We searched for the thickness of a film with (010) faces that brings the mean nearest-neighbour distance of AlBN2 (Pmc2_1) to 1.6637 Å within 0.0003 Å, calculating each setting with PET-OMat-S in UPET 0.3.1. Calculations are available only at 5, 10.1, 15.1 and 20.1 Å, so the answer is limited to these settings.

At 15.1 Å, the starting point, the result is 1.6643 Å. This is too high, and since one run does not show which way to go, we made a second run at 5 Å, which gives 1.5793 Å.

Between 5 Å and 15.1 Å the value passes the target, so 10.1 Å is chosen next. The result is 1.6636 Å. With this the target of 1.6637 Å is met within the tolerance, and the search is complete.